For SrHf2PbO6 (Pmm2), the biaxial strain in the (001) plane is sought at which a minimum direct gap of 2.873 eV is obtained, with a tolerance of 0.030 eV. All runs were carried out with LDA in SIESTA. Prior to these calculations, all structures had been relaxed with PBE. The set of settings for which runs are possible is limited to -3, -1.5, 0, +1.5 and +3 %.

The search is started at -1.5 %, which yields 3.401 eV. A second run is required because the first value lies above the target and a single point does not indicate the direction. At -3 %, 3.565 eV is obtained. A straight line through the last two results reaches the target at about +3.3 %. The nearest available setting, +3 %, gives 2.886 eV. The target value, 2.873 eV, is thus reached within the tolerance, and the search was stopped.